The goal: among 10 crystals of four elements, find a band gap of 3.03 eV. Within 0.09 eV is fine. The band gap comes from HSE06, run in VASP 6.6.1, candidate by candidate. Earlier calculations gave the volume per atom for every candidate. The table lists them.

```
candidate	structure	volume per atom (Å³)
V2GaInO8	P2	10.31
GaInAsP	P222_1	24.20
Be2SiGeAs4	I-4	19.23
YCu3Bi2O6	C2/m	16.49
GaCdAsSe	R3m	25.63
Sc2CuAgO4	P-6m2	13.40
Zn4SiGeO8	I-4	11.86
Ba2LaRuO6	R-3	15.52
Ga4SiGeSe2	I-4	23.67
GaHgSbS	R3m	27.54
```

In crystals of four elements, earlier results link the two the other way round. A larger volume per atom mostly means a smaller band gap. We let that steer the choice.

Let's begin with YCu3Bi2O6. We get 2.86 eV. That's below the target. We go for a smaller volume per atom: Ba2LaRuO6, with 15.52 Å³. Result: 2.24 eV. That's the wrong way for Ba2LaRuO6, even though the rule of thumb said otherwise. So the volume per atom isn't everything. The search goes on. Since the value is too low, I move to V2GaInO8, whose volume per atom is smaller at 10.31 Å³. The result is 3.04 eV. That is close enough to 3.03 eV. We are done after three runs.